The task is to find the pressure that gives Al4InSb5 (R3m) a density of 4.711 g/cm³ within 0.010 g/cm³. Each run is an r2SCAN+rVV10 calculation in VASP. Calculations can only be done at 0, 1, 2 and 3 GPa.

The first run, at 3 GPa, gives 4.777 g/cm³. So far the value is too high. The next setting follows from the fact that pressure raises the density, which points to 1 GPa. Its result is 4.630 g/cm³. The straight line through the two most recent points crosses the target at about 2.1 GPa. Running at 2 GPa, the nearest option, gives 4.706 g/cm³. With 4.706 g/cm³ at 2 GPa, the target of 4.711 g/cm³ is met. The search took three runs.